The task is to find, among 12 crystals of space group R3, one with a density within 0.20 g/cm³ of 5.31 g/cm³. Each candidate requires a separate PBE calculation in VASP 6.6.1. Known mean atomic mass of the candidates:

```
candidate	mean atomic mass (u)
MgTi2ZnO6	28
ScTiFe2O6	30
Cu2MoSnS6	53
Al6AsP5	33
TaNbH2O6	37
NaNb2HO6	31
LiTa2AgO6	57
Ca2TiGeO6	30
Na3NbH6O7	16
Nb3CoAgMo3	92
Ba3Mg2ZnB3O9F3	36
GaIn2BiSe6	98
```

Earlier results for crystals of space group R3 show that those with a higher mean atomic mass mostly have a higher density. This guides the choice of the next candidate.

1. The first run, on NaNb2HO6, yields 4.14 g/cm³.
2. The result falls short of the target. The next candidate has a higher mean atomic mass: Cu2MoSnS6 (53 u), giving 4.51 g/cm³.
3. Too low. Next: LiTa2AgO6, with a higher mean atomic mass (57 u). Result: 8.00 g/cm³.

For the target of 5.31 g/cm³, the results so far and the search rule place the mean atomic mass of the wanted crystal between 53 u and 57 u. None of the untried candidates falls within these bounds. The nearest value found was 4.51 g/cm³, for Cu2MoSnS6.